# Search among crystals that contain aluminium for a specified value of the volume per atom

A volume per atom of 23.7 Å³, within 0.7 Å³, is sought among 13 crystals that contain aluminium. For this purpose, the candidates are calculated individually with VASP 6.6.1 at the PBEsol level. The table below summarizes the mean atomic mass of each candidate, which does not need to be calculated.

| candidate | structure | mean atomic mass (u) |
|---|---|---|
| NbAlTlAs2 | P-4m2 | 94.82 |
| TiAlN2 | Pmmn | 25.72 |
| Ti3Al | I4/mmm | 42.65 |
| Al3In2As5 | C2 | 68.52 |
| Ta3Al3N8 | Pm | 52.56 |
| AlBiO3 | R3c | 56.79 |
| AlGa6InAs4P4 | P1 | 61.48 |
| ZrAlTlAs2 | P-4m2 | 94.49 |
| Al2O3 | C2/m | 20.39 |
| AlAg | P4/mmm | 67.43 |
| AlInSn4P2 | P-6m2 | 84.82 |
| AlGa2Sb3 | P6_3mc | 88.62 |
| Al3Ga3As2P4 | Pmm2 | 46.99 |

Candidates were chosen with reference to earlier results for crystals that contain aluminium, which show that a higher mean atomic mass mostly goes with a larger volume per atom. The first candidate is Ta3Al3N8, for which a volume per atom of 13.3 Å³ is obtained. This result is too low, so a crystal with a higher mean atomic mass is taken next: AlGa2Sb3, with a mean atomic mass of 88.62 u. It gives 28.8 Å³. Assuming a linear relation between the last two points, the target corresponds to a mean atomic mass of roughly 76.76 u. Among the candidates left, AlInSn4P2 is closest at 84.82 u, and it yields 23.4 Å³. As this value lies within the tolerance of the target, the search among the crystals was concluded with this candidate.